Search over share of Ba replaced by Ca for a target formation energy in Ba6NaLiN2 (P-6m2)

At which share of Ba replaced by Ca does Ba6NaLiN2 (P-6m2) reach a formation energy of −0.474 eV/atom, to within 0.009 eV/atom? This is settled by PET-OMAD-S calculations run in UPET 0.3.1. We can run at 0, 16.7, 66.7, 83.3 and 100 %, with nothing in between.

Starting point 83.3 % yields −0.456 eV/atom. Above target so far. To find out which way to go, the next run is at 100 % and gives −0.500 eV/atom. Neither 83.3 % nor 100 % comes within tolerance of the target, although the two neighbours bracket −0.474 eV/atom. Of the two, 83.3 % is closer, at −0.456 eV/atom. By linear interpolation the target would sit at about 90 %.